Control of the mean nearest-neighbour distance of Ba2CaMoO6 (Fm-3m) by way of the share of Ba replaced by Sr

The task is to determine the share of Ba replaced by Sr that brings the mean nearest-neighbour distance of Ba2CaMoO6 (Fm-3m) to 2.1609 Å ± 0.0010 Å, by calculations with PET-OMAD-S in UPET. No setting other than 0, 25, 50, 75 and 100 % is available for a run.

Run one is made at 75 % and gives 2.1374 Å.

The value is below the target, but the direction of change is not yet known. At 50 %, a second run gives 2.1489 Å.

A straight line through the last two runs reaches the target at about 24 %. The nearest available setting is 25 %, which gives 2.1500 Å.

The last step went the right way but not far enough. The next run, at 0 %, gives 2.1604 Å.

The target was 2.1609 Å. This result is within the tolerance, so no further run is needed.